# Adjusting share of Br replaced by Cl to reach a given mean nearest-neighbour distance in Cs2CdPbBr6 (P4/mmm)

Task: find the share of Br replaced by Cl at which the mean nearest-neighbour distance of Cs2CdPbBr6 (P4/mmm) reaches 2.9074 Å, within 0.0060 Å. Calculations with r2SCAN in VASP 6.6.1 answer this. Calculations can be set up at 0, 16.7, 50, 83.3 and 100 % and at no other settings.

The search begins at 50 %, with a result of 2.9577 Å. This is too high, and one run does not show which direction lowers it. A second run at 83.3 % gives 2.9188 Å.

From a straight line through the last two points, the target lies near 93 %. At 100 %, the nearest setting, the result is 2.8867 Å. Look at 83.3 % and 100 %. No other setting lies between them. The target of 2.9074 Å falls between their results. But both results miss the tolerance. So the search ends with 83.3 % as the closest, at 2.9188 Å. Drawing a straight line between the two results gives about 89 %.